### Finding the pressure that gives NiSi2 (fluorite) a chosen mean nearest-neighbour distance

The aim is to find the pressure at which NiSi2 (fluorite) has a mean nearest-neighbour distance of 2.292 Å, within 0.002 Å. The runs were made with PET-MAD-S 1.6 in UPET. The choice is limited to 0, 4, 8 and 12 GPa, since these are the only settings at which runs can be made.

The result of the first run, at 0 GPa, is 2.325 Å. It is known that pressure usually brings the atoms closer together. As the value obtained so far is too high, the search moves to 4 GPa, and the result there is 2.308 Å. A straight line through the last two runs reaches the target at about 7.8 GPa. The nearest available setting is 8 GPa, which gives 2.292 Å. This is within the tolerance of the target, so the search ends after three runs.